Here we search 12 crystals that contain hafnium for an effective hole mass of 2.244 mₑ, allowing 0.050 mₑ either way. Every calculation is an optB88-vdW run in CP2K, made for one candidate before moving on.

The table below gives the band gap of each candidate, taken from earlier calculations.

| candidate | structure | band gap (eV) |
|---|---|---|
| ZrHfS4 | C2/m | 0.829 |
| HfTiS4 | P-3m1 | 0.327 |
| HfGeN2 | R-3m | 0.549 |
| Hf3SeS5 | R3 | 0.969 |
| Hf2CN4 | P-3m1 | 2.548 |
| HfSnO4 | I4_1/a | 3.055 |
| HfSnO3 | R-3 | 2.486 |
| HfNF | Pmn2_1 | 2.800 |
| Hf2SnS6 | C2/m | 0.532 |
| Hf4TeSe7 | Cm | 0.348 |
| HfPtSe2S2 | Pm | 0.591 |
| Hf3Se5S | R3 | 0.668 |

We are guided by earlier results for crystals that contain hafnium: within this group, a larger band gap mostly goes with a larger effective hole mass.

The first candidate is HfNF, whose effective hole mass comes out at 0.864 mₑ.

The target has not been reached, and so the next choice is HfSnO4, with a larger band gap (3.055 eV). This gives 2.261 mₑ.

This is the crystal we were looking for, so the search ends here.